Using PBEsol in the unnamed code, we calculate the ionisation energy of 11 films with (11-20) faces that contain phosphorus one by one until a value of 4.0 eV, within 0.1 eV, is found.

The following table gives the mean nearest-neighbour distance for each candidate. All values come from earlier calculations.

```
candidate            crystal structure                    film  mean nearest-neighbour distance (Å)
AlInP2(11-20)                     P3m1                  18.0 Å                               2.3987
CaCuP(11-20)                  P6_3/mmc                   8.0 Å                               2.4311
Zn7Al7P5S7N2(11-20)                  –  13 Å, N at the surface                               2.1849
Sr2Au2AsP(11-20)                 P-6m2                   4.4 Å                               2.6245
CsCd4P3(11-20)                    R-3m                   8.7 Å                               2.6724
Al2InAsP2(11-20)                  P3m1                   4.0 Å                               2.3541
Ba2Ag2BiP(11-20)                 P-6m2                   9.4 Å                               2.8062
Al2Ga3SbP4(11-20)                  R3m                   3.9 Å                               2.3241
ZnAlPS(11-20)                        –  13 Å, P at the surface                               2.3010
In3P2N(11-20)                     P3m1                   7.9 Å                               2.3144
MgZnBeP2(11-20)                      –  8 Å, Be at the surface                               2.2774
```

For films with (11-20) faces that contain phosphorus, earlier results indicate that the ionisation energy is mostly lower where the mean nearest-neighbour distance is larger. The choice of candidates follows this trend.

1. For Ba2Ag2BiP(11-20), the first candidate, the calculation yields 3.6 eV.
2. Too low. Following the rule of thumb, we move to a smaller mean nearest-neighbour distance and calculate CsCd4P3(11-20) (2.6724 Å), which gives 4.1 eV.

This crystal therefore meets the target of 4.0 eV within the tolerance, and the search ends after two runs.